Searching crystals of space group P4/mmm for a target volume per atom

Among 13 crystals of space group P4/mmm, we search for a volume per atom of 29.2 Å³, with a tolerance of 0.6 Å³. The volume per atom is calculated for one candidate after another, with PBE in VASP.

The following table lists the mean atomic mass of the candidates, which is already known.

```
candidate  mean atomic mass (u)
HfCl4F                    56.55
Al2W2O                    87.53
Sc2Al3As3                 49.45
Al3O2                     22.59
Sm3F2                     97.82
Bi4C                     169.59
Y3AlN4                    43.72
SiTe4H                    89.92
BeGa3                     54.55
GaSnH3                    38.29
MoSi7                     36.57
SiGe5                     65.21
Ga2InO                    67.57
```

Among crystals of space group P4/mmm, a higher mean atomic mass mostly goes with a larger volume per atom. This is known from earlier results. It guided my choice.

For GaSnH3, the first candidate, we get 12.0 Å³. Since the result is too low, we look for a higher mean atomic mass. Bi4C has 169.59 u. Its result is 28.9 Å³. That matches the target of 29.2 Å³ within the tolerance. The search ends with this crystal.